For Ga3Se2S (single layer), find the biaxial strain in its plane at which the minimum direct gap comes to 2.527 eV within 0.050 eV. Each run is a calculation with HSE06@PBE in GPAW 26.7.0. The crystal structures were relaxed beforehand with another method, PBE. Results can be obtained for -1.5, 0, +1.5 and +3 %, and for no other settings.

The first run, at 0 %, gives 2.850 eV.
That is too high, and one run alone does not show which way to go, so a second run is made at +1.5 %. It gives 2.495 eV.
Here the result meets the target of 2.527 eV within the tolerance, and the search is finished.
By interpolation, the setting for exactly 2.527 eV is about +1.36 %.